Search over share of K replaced by Cs for KS (P-62m): the density should come to 2.884 g/cm³ within 0.070 g/cm³. Calculations: PET-OMAD-S, UPET. Calculations can be done at 0, 16.7, 50 and 83.3 % only.

The first run, at 83.3 %, gives 3.402 g/cm³. With the first run at one end of the range and its value too high, there is only one direction left to search. 50 % comes next and yields 2.869 g/cm³. This is within the tolerance, so the search ends. Exactly 2.884 g/cm³ corresponds to about 50.9 %, by interpolation.